## Which of the films with (11-20) faces has the ionisation energy we need

Out of 10 films with (11-20) faces, we want the one with an ionisation energy of 5.3 eV within 0.1 eV. The ionisation energy comes from AM05 calculations in SIESTA 5.4.2, done candidate by candidate. Before these calculations, all structures had been relaxed with PBEsol.

Earlier calculations give the band gap for each candidate, as listed below.

| candidate | crystal structure | film | band gap (eV) |
|---|---|---|---|
| AlWN2(11-20) | P3m1 | 5.9 Å | 0.339 |
| In2AsN(11-20) | P3m1 | 3.9 Å | 1.567 |
| CdAs2O6(11-20) | P-31m | 9.8 Å | 1.438 |
| CdSnO3(11-20) | R-3 | 8.2 Å | 1.234 |
| K5Br2Cl3(11-20) | R-3m | 9.0 Å | 4.625 |
| GaIn2Sb3(11-20) | P3m1 | 4.5 Å | 1.179 |
| GeSn4Te4Se(11-20) | R3m | 6.5 Å | 0.381 |
| AlInP2(11-20) | R3m | 8.0 Å | 1.402 |
| SiGeSn2(11-20) | R3m | 6.4 Å, H-capped | 1.194 |
| YInTeSe(11-20) | R3m | 6.3 Å | 1.134 |

For films with (11-20) faces, earlier results show an ionisation energy that is mostly higher where the band gap is larger. We let this guide which candidate to try.

1. We start with In2AsN(11-20), which gives 5.0 eV.
2. To bring the value up we choose a larger band gap: K5Br2Cl3(11-20) has 4.625 eV and gives 5.4 eV.

That is within the tolerance, so this is the crystal we were looking for.